**Selecting from crystals of three elements by their minimum direct gap**

Here we search among 13 crystals of three elements for one with a minimum direct gap of 0.880 eV, within 0.090 eV. Each candidate is calculated in turn with PBEsol+D3 in SIESTA. From earlier calculations, the formation energy of each candidate is already known, and the table below lists these values.

| candidate | structure | formation energy (eV/atom) |
|---|---|---|
| In4Se3S | C2/m | -0.55 |
| LiInS2 | R-3m | -1.13 |
| MgCdCl4 | C2/m | -1.65 |
| MgCd2S3 | I-4m2 | -1.03 |
| MgCdSe2 | I-42d | -0.90 |
| LiMgAs | half-Heusler | -0.80 |
| Ga4Se3S | R3m | -0.63 |
| In2SeS | R3m | -0.58 |
| SrMgO4 | I422 | -1.76 |
| Li4NF | I4_1/a | -1.41 |
| LiIO4 | I4_1/a | -0.63 |
| AlGa3P4 | P-4m2 | -0.44 |
| Ga3AlAs4 | P-4m2 | -0.35 |

Previous results for crystals of three elements point to a simple trend, in which those with a higher formation energy mostly have a smaller minimum direct gap. The choice of candidates follows this trend.

We start with Li4NF, which gives 2.368 eV.

To bring the result down, we choose LiMgAs, whose formation energy is higher at -0.80 eV/atom. The calculation gives 1.794 eV.

Too high, so we move to a higher formation energy and try AlGa3P4 (-0.44 eV/atom). Its result is 1.516 eV.

The result is above the target, so we pick a crystal with a higher formation energy. Ga3AlAs4, at -0.35 eV/atom, gives 0.854 eV.

So this is the crystal in question, and no further candidates need to be checked.